This search goes through 11 crystals of space group P-6m2 that contain carbon to find a density of 4.262 g/cm³, within 0.300 g/cm³. We calculate the density with PBEsol in Quantum ESPRESSO for one crystal at a time. The table below lists the mean atomic mass of each candidate, which is already known:

| candidate | mean atomic mass (u) |
|---|---|
| Li6TeC | 23 |
| TaNbCN | 75 |
| RbSrCO3F | 36 |
| Ca3VAs2C | 48 |
| TiW2CN2 | 76 |
| La4TiAs4C | 92 |
| HfNbAlC | 78 |
| SiC | 20 |
| Hf6AlSiC4 | 98 |
| Al2CO | 20 |
| Ta2Mo3C5 | 71 |

The choice follows a trend from earlier results for crystals of space group P-6m2 that contain carbon: those with a higher mean atomic mass mostly have a higher density.

We begin with RbSrCO3F and obtain 3.659 g/cm³. The result lies below the target. We therefore turn to Ca3VAs2C, whose mean atomic mass of 48 u is higher, and obtain 3.678 g/cm³. A higher mean atomic mass should raise the value, so we try TaNbCN (75 u) and find 11.370 g/cm³. The result lies above the target. We therefore turn to Ta2Mo3C5, whose mean atomic mass of 71 u is lower, and obtain 11.140 g/cm³. The search ends here without a match. The results so far, together with the rule that guides the search, place the wanted crystal at a mean atomic mass between 48 u and 71 u, but none of the untried candidates falls in that range. The closest result is that of Ca3VAs2C, at 3.678 g/cm³.